**Elastic constant C44 as a selection criterion for crystals with the zinc-blende structure**

Among 11 crystals with the zinc-blende structure we look for a crystal whose elastic constant C44 is 78.28 GPa to within 2.00 GPa. Each candidate is calculated separately with PW91, using SIESTA. Values of volume per atom, known from earlier calculations, are as follows for each candidate.

```
candidate,volume per atom (Å³)
InP,26.8
CdTe,36.2
CdO,17.0
InAs,29.8
GeSn,30.5
CdSe,29.2
InN,16.5
MgTe,34.9
MgO,12.4
CdS,25.6
HgTe,36.6
```

For crystals with the zinc-blende structure, earlier results suggest that a larger volume per atom usually comes with a lower elastic constant C44, so the choice follows that trend.

First, CdO is calculated, with an elastic constant C44 of 33.41 GPa. The value is too low. Moving to a smaller volume per atom, we calculate MgO, whose volume per atom is 12.4 Å³, and obtain 78.54 GPa. With a result this close to 78.28 GPa, this crystal is the one looked for, and the search is complete.